This search aimed to find the pressure that brings the volume per atom of CaTe (rock salt) to 31.9 Å³, within 0.1 Å³. All runs used rev-vdW-DF2 in VASP. Only the settings 0, 0.5, 1 and 1.5 GPa were available for the runs.

We started at 1.5 GPa, which gave 30.7 Å³. Because pressure lowers the volume per atom and the last result was too low, the next setting followed directly: 1 GPa. Its run gave 31.1 Å³. The last two runs, joined by a straight line, pointed to about 0.00 GPa. The next run was at 0 GPa, the nearest available setting, and gave 31.8 Å³. That result met the target of 31.9 Å³, and no further runs were made.